## Search for a target formation energy among crystals with the cubic perovskite structure

Which of 11 crystals with the cubic perovskite structure has a formation energy of -3.606 eV/atom, within 0.090 eV/atom? To answer this, the formation energy is computed with MACE-MPA-0+D3(BJ), using MACE 0.3.16, for one candidate at a time. For each candidate, the mean nearest-neighbour distance has already been calculated. These values are given in the table that follows.

```
candidate	mean nearest-neighbour distance (Å)
SrSnO3	2.2108
RbPbI3	3.4105
CaZrO3	2.2413
NaPbI3	3.4217
LaGaO3	2.1049
LaScO3	2.1907
CaTiO3	2.0917
LaAlO3	2.0515
CsPbI3	3.4192
SrTiO3	2.1210
KNbO3	2.1836
```

The choice is guided by earlier results for crystals with the cubic perovskite structure, in which a larger mean nearest-neighbour distance was mostly accompanied by a higher formation energy.

The first candidate is KNbO3, whose formation energy comes out as -2.651 eV/atom.

This is too high, so the next candidate should have a smaller mean nearest-neighbour distance: LaAlO3, with 2.0515 Å. It gives -3.578 eV/atom.

That result is within the tolerance, so this is the crystal that was sought.